**Screening crystals that contain gallium for one particular formation energy**

Among 11 crystals that contain gallium, we look for a formation energy of -1.04 eV/atom, within 0.04 eV/atom. Calculations with PBE in CP2K handle one candidate at a time. Each candidate comes with a known mean atomic mass:

```
candidate,mean atomic mass (u)
Ga3Pt5 (Cmmm),148.07
Sc5GaN6 (C2/m),31.55
AlGa3Sb3As (P3m1),84.54
Ga3In3Sb5P (Cm),99.45
Sc3GaB2N6 (Cm),25.85
Ga3In3Sb5N (Cm),98.04
Ga3In3Sb5As (Cm),103.11
Ga2CoCu (Pmn2_1),65.48
ScAl2GaN4 (P-42m),28.08
GaIn2P3 (P3m1),65.38
LiGaS2 (P3m1),35.20
```

The choice of candidates draws on a trend seen in crystals that contain gallium. There, a higher mean atomic mass mostly goes with a higher formation energy.

1. Starting with Ga2CoCu, we get -0.09 eV/atom.
2. This is above the target. A candidate with a lower mean atomic mass should help, and Sc3GaB2N6 has one, at 25.85 u. Its result is -1.04 eV/atom.

The result falls within the tolerance. This is the crystal the search set out to find.